The aim was to find the strain along [010] under uniaxial stress for which the volume per atom of CaF2 (Pnma) equals 12.883 Å³ within 0.010 Å³. All runs used PET-OMat-S in UPET. Calculations are available only at the following settings: -3, -2, -1 and 0 %.

At 0 %, the calculation gives 12.951 Å³. Because stretching a crystal usually gives it more volume, a value that is too high indicates on which side the target lies. The next run was therefore made at -1 % and yielded 12.877 Å³.

With the target of 12.883 Å³ reproduced within the tolerance, the search is complete. Interpolation between the calculated points places the exact value of 12.883 Å³ near -0.92 %.